Which of 12 crystals that contain arsenic has a maximum zone-centre phonon frequency without LO shift of 373.0 cm⁻¹, within 20.0 cm⁻¹? The maximum zone-centre phonon frequency without LO shift is calculated for one candidate at a time with PBE in VASP. Values of the mean nearest-neighbour distance from earlier calculations are given for each candidate in the table below.

| candidate | structure | mean nearest-neighbour distance (Å) |
|---|---|---|
| In2AsN | Pmn2_1 | 2.313 |
| In3AsP2 | I-4m2 | 2.603 |
| Al2Ga3SbAs4 | R3m | 2.502 |
| AlGaIn2AsP3 | Pmm2 | 2.459 |
| In4SbAsP2 | R3m | 2.633 |
| TaPbAsO6 | P312 | 1.973 |
| LiMgAs | half-Heusler | 2.686 |
| Al2SbAs | P3m1 | 2.545 |
| Al2Ga3As5 | I-4m2 | 2.485 |
| NiAs2 | fluorite | 2.540 |
| CeAg2As2 | P-3m1 | 2.745 |
| LaAsO3 | P2_1/m | 1.948 |

Within crystals that contain arsenic, earlier work shows that a lower maximum zone-centre phonon frequency without LO shift is mostly found together with a larger mean nearest-neighbour distance, and candidates are chosen accordingly.

The first candidate is Al2Ga3SbAs4, with a maximum zone-centre phonon frequency without LO shift of 349.3 cm⁻¹. The result falls short of the target. The next candidate is therefore AlGaIn2AsP3, whose mean nearest-neighbour distance is smaller at 2.459 Å, and it yields 377.7 cm⁻¹. This crystal meets the target within the tolerance and is the one sought, found after two runs.